Which of the crystals of space group Pm-3m meets a target linear thermal expansion coefficient at 300 K

One at a time, 10 crystals of space group Pm-3m are calculated with PET-OMAD-S in UPET 0.3.1 until one reaches a linear thermal expansion coefficient at 300 K of 15.64 ×10⁻⁶/K, within 1.00 ×10⁻⁶/K. Earlier calculations give the bulk modulus of each candidate:

```json
[
  {"candidate": "Na4I3Br", "bulk modulus (GPa)": 16.9},
  {"candidate": "Zr3HfN4", "bulk modulus (GPa)": 248.8},
  {"candidate": "SrCa3O4", "bulk modulus (GPa)": 105.1},
  {"candidate": "Li8SeS3", "bulk modulus (GPa)": 38.6},
  {"candidate": "Ca3PbSe4", "bulk modulus (GPa)": 51.9},
  {"candidate": "Ca3PbTe4", "bulk modulus (GPa)": 39.9},
  {"candidate": "CsK3Cl4", "bulk modulus (GPa)": 17.6},
  {"candidate": "Lu3TlC", "bulk modulus (GPa)": 87.1},
  {"candidate": "TaNb3C4", "bulk modulus (GPa)": 278.0},
  {"candidate": "Sc4Sb3P", "bulk modulus (GPa)": 72.7}
]
```

The choice draws on earlier results for crystals of space group Pm-3m: there, a higher bulk modulus usually comes with a smaller linear thermal expansion coefficient at 300 K. For Ca3PbTe4, the first candidate, the linear thermal expansion coefficient at 300 K comes out as 18.46 ×10⁻⁶/K. Since the result lies above the target, Ca3PbSe4 comes next, with a higher bulk modulus of 51.9 GPa. Its value is 15.57 ×10⁻⁶/K. This crystal fits the target, and no further candidates are needed.